Tuning the biaxial strain in the (100) plane to reach a chosen band gap in Sc2TeS2 (Immm)

The goal is a band gap of 1.056 eV for Sc2TeS2 (Immm), within 0.010 eV. We look for the biaxial strain in the (100) plane that gives it. The runs use r2SCAN in VASP 6.6.1. There are runs at 0, +1.5, +3 and +4.5 %. Those are the only settings we can use.

The first run is at 0 %. It gives 1.132 eV.

With the extreme setting yielding an excessive value in the first run, the remaining candidates all lie on a single side. The subsequent calculation at +3 % returns 0.990 eV.

The last two runs define a straight line. That line reaches the target around +1.6 %. So we go to +1.5 %, which gives 1.059 eV.

This meets the target 1.056 eV within the tolerance. No more runs are needed.